We seek, among 9 crystals of space group Imm2, a crystal with a minimum direct gap of 2.125 eV to within 0.070 eV. Each candidate is calculated in turn with revTPSS, using VASP 6.6.1. Before these calculations were made, the structures had been relaxed with a different method, PBE. The mean atomic mass is already known for every candidate and is listed in the table below.

| candidate | mean atomic mass (u) |
|---|---|
| Cd3TeSeS | 96 |
| Y2AlIn2N5 | 50 |
| SrTiAl2O6 | 29 |
| LiNO2 | 13 |
| Al2B3PN4 | 17 |
| AlGa2Sb3 | 89 |
| AlGa2P3 | 43 |
| Al2GaP2N | 33 |
| AlGa2Sb2As | 81 |

Earlier results for crystals of space group Imm2 show that those with a higher mean atomic mass mostly have a smaller minimum direct gap. This guides the choice among the candidates.

1. The first candidate is LiNO2, whose minimum direct gap comes out as 2.633 eV.
2. Since the result exceeds the target, we turn to a higher mean atomic mass and take SrTiAl2O6, with 29 u, which gives 2.222 eV.
3. The last two results, read as a straight line, place the target at a mean atomic mass of about 33 u. This points to Al2GaP2N, the nearest of the remaining candidates at 33 u, which gives 0.643 eV.

With the value of 2.222 eV for SrTiAl2O6 as the nearest result, the search has reached its end. What has been computed so far, read together with the rule that shaped the search, requires a mean atomic mass between 29 u and 33 u. Among the candidates still untried, none has a mean atomic mass in that range.